Finding the strain along [010] under uniaxial stress that gives LaTiFe4Si4 (C2/m) the density of states near the Fermi level I want

The question is at which strain along [010] under uniaxial stress the density of states near the Fermi level of LaTiFe4Si4 (C2/m) reaches 0.90 states/eV per atom, within 0.01 states/eV per atom, and PBE calculations in VASP are used to find it. Keep in mind that the available settings are limited to -1.5, 0, +1.5 and +3 %.

A first calculation at 0 % comes out at 0.93 states/eV per atom.

That is higher than wanted. To find out in which direction to move, a second run was done at +1.5 %, with the result 0.90 states/eV per atom.

That is within the tolerance of the target, so the search stops here.